This entry searches 12 crystals that contain nickel for a mean nearest-neighbour distance of 2.459 Å within 0.020 Å, calculating one candidate at a time by MACE-MPA-0 in MACE. The mean atomic mass of each candidate is already known and is listed below.

| candidate | structure | mean atomic mass (u) |
|---|---|---|
| TiNiPt2Si4 | Pm | 76.1 |
| Zr2AlIn2CdNi4 | Amm2 | 78.6 |
| FeNi2Pd2Pt | C2 | 96.9 |
| Ni7Si2Ge2 | P3m1 | 55.7 |
| NbMnNiIr | Pmm2 | 99.7 |
| MgNiF4 | Cmmm | 26.5 |
| InNi | CsCl type | 86.8 |
| Co3Ni | P4/mmm | 58.9 |
| Ni8SiGe3 | Imm2 | 59.6 |
| Fe7Ni | Im-3m | 56.2 |
| Ca2Zr2Ni3O8 | I4/mmm | 37.8 |
| Ni3Cu2PdSn2 | Pn-3m | 80.9 |

In earlier results for crystals that contain nickel, crystals with a higher mean atomic mass mostly had a larger mean nearest-neighbour distance. I rely on this when picking the next candidate.

A first calculation, for Ni7Si2Ge2, gives a mean nearest-neighbour distance of 2.336 Å.

The value falls short of the target. Next comes TiNiPt2Si4, with a higher mean atomic mass of 76.1 u, and it gives 2.426 Å.

From the last two results, a straight line points to a mean atomic mass of about 83.6 u. I take Ni3Cu2PdSn2, whose mean atomic mass of 80.9 u is the closest remaining, and get 2.631 Å.

A linear estimate from the last two results places the target near a mean atomic mass of 76.9 u. The closest remaining candidate is Zr2AlIn2CdNi4 (78.6 u). It gives 2.623 Å.

After four runs, I have not found a suitable crystal. The results and the search rule place the mean atomic mass of the wanted crystal between 76.1 u and 78.6 u, and no candidate left untried lies in that interval. The nearest value I obtained was 2.426 Å, for TiNiPt2Si4.